The question here is at which biaxial strain in the (11-20) plane the density of ZrBeSi (P6_3/mmc) reaches 5.14 g/cm³, within 0.01 g/cm³, and we answer it with PBEsol calculations in GPAW 26.7.0. The settings open to us are -3, -2, -1 and 0 %, and no runs are possible in between.

The search begins at 0 %, where the value is 4.98 g/cm³. Our current value is too low. Physics points the way here: stretching a crystal usually lowers its density. Following that, we moved to -2 % and obtained 5.14 g/cm³. That is close enough to the target of 5.14 g/cm³, and no further runs are needed.